**Ga3SeS2 (C2/m): volume per atom against biaxial strain in the (010) plane**

Which biaxial strain in the (010) plane brings the volume per atom of Ga3SeS2 (C2/m) to 22.95 Å³, within 0.04 Å³? PET-MAD-S 1.6+D3(BJ) calculations in UPET give the answer. We can run at -0.8, 0, +0.8 and +1.6 % only.

The search starts at 0 %, which gives 22.40 Å³. Because stretching a crystal usually gives it more volume, a value that is too low points to +0.8 % as the next setting. It gives 22.66 Å³. A straight line through the two latest runs hits the target at about +1.69 %. At +1.6 %, the nearest available setting, the result is 22.96 Å³. That is close enough to the target of 22.95 Å³, and the search stops after three runs.